Among 13 crystals that contain gallium, a crystal is sought whose Debye temperature is 217 K, to within 10 K. For this purpose the Debye temperature is calculated candidate by candidate with r2SCAN using VASP. The table below lists the mean nearest-neighbour distance of the candidates, as obtained in earlier calculations.

| candidate | mean nearest-neighbour distance (Å) |
|---|---|
| GaInP2 (P-4m2) | 2.425 |
| Ga4InAs5 (I-4) | 2.472 |
| GaBSb2 (P-4m2) | 2.420 |
| Al3GaFe2 (C2) | 2.482 |
| GaBPN (Pmn2_1) | 1.772 |
| Al2GaAg3S6 (P31m) | 2.413 |
| GaIn2N3 (P3m1) | 2.050 |
| GaAgSe2 (I-42d) | 2.480 |
| GaIn2P3 (P3m1) | 2.455 |
| Al4GaAs3N2 (I-4m2) | 2.214 |
| GaIn2Sb3 (P3m1) | 2.749 |
| GaIn2As3 (P3m1) | 2.547 |
| GaP (zinc blende) | 2.361 |

Earlier results for crystals that contain gallium show that those with a larger mean nearest-neighbour distance mostly have a lower Debye temperature. This is used to guide the choice of candidates. A value of 339 K results for GaIn2P3, the first candidate. This result is too high, so a crystal with a larger mean nearest-neighbour distance is taken next: GaIn2As3, with a mean nearest-neighbour distance of 2.547 Å. It gives 267 K. Since the value exceeds the target, a candidate with a larger mean nearest-neighbour distance is chosen, namely GaIn2Sb3 (2.749 Å). The calculation yields 216 K. The target of 217 K is met within the tolerance, and the search among the crystals ends here.